# Solution: tuning the maximum zone-centre vibration frequency of SiGe (zinc blende) through the share of Ge replaced by C

I search for the share of Ge replaced by C at which the maximum zone-centre vibration frequency of SiGe (zinc blende) comes to 819 cm⁻¹, accepting a deviation of 20 cm⁻¹. Each run is a PET-MAD-S 1.6 calculation in UPET 0.3.1. The settings available to me are 0, 25, 50, 75 and 100 %, and nothing in between.

My first calculation is at 0 %, and the result is 411 cm⁻¹. I began with the setting at the end of the range. The value there is too low, so the remaining candidates all lie on one side, and I continue with 25 %, which gives 585 cm⁻¹. The straight line through the last two runs crosses the target at about 59 %. I therefore calculate at 50 %, the nearest setting, which yields 651 cm⁻¹. Since the last step helped but did not reach the target, I go further, to 100 %. The result is 806 cm⁻¹. The result lies within the tolerance, and I end the search.

I collect all of these runs in the following table, in the order in which I made them.

| share replaced (%) | max. vibration at Γ (cm⁻¹) |
|---|---|
| 0 | 411 |
| 25 | 585 |
| 50 | 651 |
| 100 | 806 |